Screening crystals that contain niobium for a target Debye temperature

Target: a Debye temperature of 455.9 K within 9.0 K, among 8 crystals that contain niobium. Each candidate is calculated in turn with MACE-MPA-0 in MACE 0.3.16.

The candidates with their known mean atomic mass:

| candidate | structure | mean atomic mass (u) |
|---|---|---|
| NbAlO4 | Cmmm | 31 |
| Ba2NbFeO6 | Fm-3m | 52 |
| Hf2TiNbO8 | I-4m2 | 52 |
| NbMnO4 | Cmmm | 35 |
| NbP | I4_1md | 62 |
| Nb2PtSi2 | Immm | 87 |
| YNbGe2O8 | I-4 | 38 |
| TiNbCN | P3m1 | 42 |

Previous results for crystals that contain niobium mostly pair a higher mean atomic mass with a lower Debye temperature, and candidates are chosen accordingly.

First candidate: NbAlO4, 687.4 K. Above the target, so a higher mean atomic mass is tried next. Nb2PtSi2, at 87 u, gives 433.3 K. Since the result falls short, the next pick has a lower mean atomic mass: Ba2NbFeO6 at 52 u, yielding 457.6 K. Match found after three runs: this crystal meets 455.9 K within tolerance.